# Finding the pressure that sets the lattice parameter b of CoNi3Si8 (Pmmm)

The goal is a lattice parameter b of 5.1697 Å for CoNi3Si8 (Pmmm), within 0.0070 Å. We vary the pressure and calculate with LDA in CP2K. Calculations are available only at 0, 5, 10 and 15 GPa.

The search begins at 0 GPa, with a result of 5.2896 Å. The value so far is too high. Since pressure usually shortens the lattice parameters, the next run uses 10 GPa. It gives 5.1919 Å. Still short of the target. A run further on, at 15 GPa, yields 5.1573 Å. Results for 10 GPa and 15 GPa enclose the target of 5.1697 Å. These settings are neighbours, and both miss the tolerance. The best result is 5.1573 Å, for 15 GPa. Interpolating linearly gives an estimate of about 13.2 GPa.